At which thickness of a film with (001) faces does the minimum direct gap of Sr2NF (Fd-3m) come to 0.47 eV, within 0.02 eV? Calculations with vdW-DF2, run in VASP, are used to answer this. The crystal structures had been relaxed with a different method, HSE06, before these calculations. Runs are restricted to the settings 5.3, 7.9, 10.6 and 13.2 Å.

The search begins at 10.6 Å, which gives 0.56 eV. This lies above the target. For a second point, the run at 7.9 Å gives 0.48 eV. This is close enough to the target. The search was completed in two runs.